Candidates from crystals of space group P3m1 that contain rhodium with a prescribed formation energy

The aim of this search is to identify, among 16 crystals of space group P3m1 that contain rhodium, one whose formation energy equals -0.5162 eV/atom to within 0.0200 eV/atom. Each candidate was calculated individually with MACE at the MACE-MPA-0 level.

The table below gives the volume per atom of each candidate, taken from earlier calculations.

```
candidate  volume per atom (Å³)
TiAlRh                   15.141
FeNi2Rh                  12.350
AlNiRh                   13.036
Al3CoRh                  14.717
Co3Rh2Ru                 12.742
Cu2PtRh                  13.721
CuRh                     13.295
CoRh7Ru6                 13.776
CoRh                     12.915
Al2CuRh2                 15.344
Pt5Rh2Ru7                14.544
AlCoRh                   13.112
AlRhRu                   14.068
NiRhRu2                  13.309
CoRhRu                   13.193
AlRh                     14.582
```

Previous results for crystals of space group P3m1 that contain rhodium show a general tendency for the formation energy to be lower when the volume per atom is larger, and candidates were chosen with this in mind. The first calculation, for NiRhRu2, yields a formation energy of 0.0641 eV/atom. Being above the target, this result points to a larger volume per atom. Al2CuRh2, with 15.344 Å³, was therefore calculated next and gives -0.5204 eV/atom. Its value matches the target of -0.5162 eV/atom within the tolerance, so this is the crystal being looked for.